# Biaxial strain in the (001) plane as a control parameter for the minimum optical phonon frequency of WSi2 (I4/mmm)

At which biaxial strain in the (001) plane does the minimum optical phonon frequency of WSi2 (I4/mmm) reach 258 cm⁻¹, within 1 cm⁻¹? This section answers the question with r2SCAN calculations in VASP. Calculations are available only at -0.5, 0, +0.5 and +1 %.

At +1 %, the starting point, the value is 252 cm⁻¹.

A value that is too low at the extreme setting of the range leaves only one direction open. The search continued with +0.5 % and obtained 258 cm⁻¹. This satisfies the tolerance around the target 258 cm⁻¹, and the search concludes after two runs.